The aim is a maximum zone-centre phonon frequency without LO shift of 505.18 cm⁻¹ for SrTiO3 (cubic perovskite), within 0.40 cm⁻¹. The biaxial strain in the (001) plane required is searched for with PBE in the unnamed plane-wave code. Calculations are available for 0, +1.5, +3 and +4.5 % only.

The search is started at 0 %, which gives 509.27 cm⁻¹. The first run was made at the extreme setting and gave a value that is too high, so only settings on one side remain. The next run, at +1.5 %, gives 508.20 cm⁻¹. From the last two runs, a straight line suggests about +5.7 %. The closest setting available is +4.5 %, which yields 500.88 cm⁻¹. A straight line through the last two runs reaches the target at about +2.7 %. The nearest available setting, +3 %, gives 505.31 cm⁻¹. The target of 505.18 cm⁻¹ is met at +3 %, with 505.31 cm⁻¹, after four runs.